Setting the volume per atom of NiPtSiGe (Pmn2_1) by varying the biaxial strain in the (100) plane

For NiPtSiGe (Pmn2_1), we look for the biaxial strain in the (100) plane that brings the volume per atom to 14.77 Å³, within 0.01 Å³. The runs are done with PBE in GPAW. Runs can only be done at 0, +0.8, +1.6 and +2.4 %. Nothing in between is available.

At 0 %, the first calculation yields 14.68 Å³. So far the result is too low. It is known that stretching a crystal usually gives it more volume. This points to +1.6 % as the next setting, and it gives 14.87 Å³. The linear estimate from the last two runs puts the target near +0.76 %. We run at +0.8 %, the closest setting, and obtain 14.77 Å³. The target of 14.77 Å³ is met within the tolerance, and the search finishes after three runs.